Search over strain along [111] under uniaxial stress for TaZn2 (cubic Laves). Goal: density = 11.977 g/cm³ within 0.006 g/cm³. Runs: PBEsol, VASP 6.6.1. Runs are available only at -1, -0.5, 0, +0.5 and +1 %.

Run 1, at 0 %: 12.009 g/cm³. The result is too high, and stretching a crystal usually lowers its density. That points to +1 %, which was run next and gives 11.949 g/cm³. Estimate by straight line: +0.53 %. Next run at +0.5 %: 11.979 g/cm³. That meets the tolerance. No further runs needed.

The runs so far are listed below in chronological order.

<table>
<tr><th>strain (%)</th><th>density (g/cm³)</th></tr>
<tr><td>0</td><td>12.009</td></tr>
<tr><td>1</td><td>11.949</td></tr>
<tr><td>0.5</td><td>11.979</td></tr>
</table>